The question considered here is which of 10 crystals that contain zinc has a maximum atomic spin moment of 2.98 μB, within 0.10 μB. The maximum atomic spin moment is calculated for one candidate at a time with PBEsol in VASP 6.6.1.

Previous calculations have established the volume per atom of all candidates. The values are collected in the table that follows.

| candidate | structure | volume per atom (Å³) |
|---|---|---|
| ZnCu3F8 | Cmmm | 11.3 |
| TbZn2Al | Heusler | 17.6 |
| ZnFe2Co4Si | P4/nmm | 10.8 |
| VZnO3 | Cmcm | 13.9 |
| MnZnS2 | P-6m2 | 19.4 |
| Mn3ZnN | Pm-3m | 10.4 |
| ZnCrFeHg | P4mm | 14.7 |
| Zn2CrAu | P4/mmm | 14.6 |
| MnZnCd2Te4 | Cm | 31.5 |
| Mn3Zn4Au | Cmmm | 13.5 |

Among crystals that contain zinc, a larger volume per atom has generally gone together with a larger maximum atomic spin moment in earlier results, and the search makes use of this. TbZn2Al is calculated first and gives 5.69 μB. Being too high, this result points to a crystal with a smaller volume per atom. The choice falls on Mn3ZnN (10.4 Å³), which yields 1.29 μB. On a linear estimate from the two most recent results, the target corresponds to a volume per atom near 13.2 Å³. The closest remaining candidate is Mn3Zn4Au, at 13.5 Å³. Its result is 2.99 μB. Since this result is within the tolerance, the crystal in question is the one looked for.